**Screening crystals of three elements for a given bulk modulus**

The aim is to find which of 13 crystals of three elements has a bulk modulus of 99.25 GPa, within 6.00 GPa. The bulk modulus is calculated with GFN1-xTB in tblite, one candidate at a time. The table below lists the mean nearest-neighbour distance of each candidate, taken from earlier calculations.

```
candidate  structure  mean nearest-neighbour distance (Å)
Zr2AuSe4      spinel                               2.6190
Si6SnC            Pm                               2.2081
Al2GaP3         P3m1                               2.4082
Si7GeSn2         R3m                               2.4385
Al3As2P         Imm2                               2.3843
HfTi4N5         R-3m                               2.0973
Si5Ge2Pb         R3m                               2.4593
In3As2P        I-4m2                               2.6070
ZrSi5N8         R-3m                               1.8622
Si4SnC3         P3m1                               1.9628
Si4Ge3Sn        Fmm2                               2.4539
Al3AsP2           Cm                               2.3899
ScGa5N6           R3                               1.9842
```

The choice is guided by earlier results for crystals of three elements, in which a larger mean nearest-neighbour distance was mostly accompanied by a lower bulk modulus. The first calculation is made for Si5Ge2Pb and yields 62.47 GPa. The value falls short of the target. The next choice is Al3As2P, which has a smaller mean nearest-neighbour distance of 2.3843 Å, and the calculation gives 68.38 GPa. A straight line fitted to the previous two results reaches the target at a mean nearest-neighbour distance of about 1.9925 Å. Of those not yet calculated, ScGa5N6 (1.9842 Å) comes nearest and yields 102.25 GPa. This is close enough to the target of 99.25 GPa, and the search among the crystals ends here.